Tuning the lattice parameter a of LiGaS2 (R3m) by share of S replaced by Br

The aim was to find the share of S replaced by Br at which the lattice parameter a of LiGaS2 (R3m) came to 4.02 Å, within 0.01 Å. The runs used PBE in VASP 6.6.1. Only a fixed set of settings was available for the simulations: 0, 7.14, 12.5 and 25 %.

A first calculation at 0 % yielded 3.82 Å.
An extreme setting opened the search and produced a value below the target. The next step therefore went the only way left, to 12.5 %, where the result was 3.99 Å.
The change was in the right direction but too small, so 25 % was tried next and gave 4.02 Å.
That settled it. The result lay within the tolerance, and three runs had been enough.

For reference, the runs appear below in the sequence in which they were performed.

| share replaced (%) | a (Å) |
|---|---|
| 0 | 3.82 |
| 12.5 | 3.99 |
| 25 | 4.02 |